Among 11 crystals of the Cu3Au type, you look for a lattice parameter a of 3.5589 Å, with a tolerance of 0.0200 Å. The calculations run one by one in SevenNet with SevenNet-l3i5. The mean atomic mass is known for all candidates and appears in the following table.

| candidate | mean atomic mass (u) |
|---|---|
| ZrCo3 | 67.01 |
| Fe3Si | 48.91 |
| Pd3Pt | 128.59 |
| TiCo3 | 56.17 |
| HfCo3 | 88.82 |
| ZrPt3 | 169.12 |
| Cu3Pt | 96.43 |
| Pt3Pb | 198.11 |
| Nb3Si | 76.70 |
| GaNi3 | 61.45 |
| Fe3Pt | 90.65 |

We pick candidates with a simple rule that holds for crystals of the Cu3Au type: a higher mean atomic mass usually comes with a larger lattice parameter a.

Cu3Pt comes first, with a lattice parameter a of 3.7238 Å.

To bring the value down, you take GaNi3, with a lower mean atomic mass (61.45 u), and obtain 3.5760 Å.

That matches the target of 3.5589 Å, and the search ends after two runs.